Problem: which of 9 crystals that contain antimony has a density of 4.10 g/cm³, within 0.10 g/cm³? The density is calculated with r2SCAN in the unnamed plane-wave code, one candidate at a time.

The mean atomic mass of each candidate is already known:

```json
[
  {"candidate": "B2SbP (P-4m2)", "mean atomic mass (u)": 44},
  {"candidate": "NaLiSb2Se4 (Pmm2)", "mean atomic mass (u)": 74},
  {"candidate": "GaB2Sb2As (P3m1)", "mean atomic mass (u)": 68},
  {"candidate": "NaPd4Sb2 (R-3m)", "mean atomic mass (u)": 99},
  {"candidate": "Ba2AgSbO6 (I4/m)", "mean atomic mass (u)": 60},
  {"candidate": "RbSbF6 (R-3)", "mean atomic mass (u)": 40},
  {"candidate": "Ga3SbN4 (Cm)", "mean atomic mass (u)": 48},
  {"candidate": "CaZn2Sb2 (P-3m1)", "mean atomic mass (u)": 83},
  {"candidate": "AuBi2Sb2 (Aea2)", "mean atomic mass (u)": 172}
]
```

Guide for the choice: in earlier results for crystals that contain antimony, the density is mostly higher where the mean atomic mass is higher.

Starting with NaPd4Sb2, the result is 8.24 g/cm³.

Above the target: a lower mean atomic mass is needed, and RbSbF6, at 40 u, gives 4.14 g/cm³.

That matches the target of 4.10 g/cm³, and the search stops after two runs.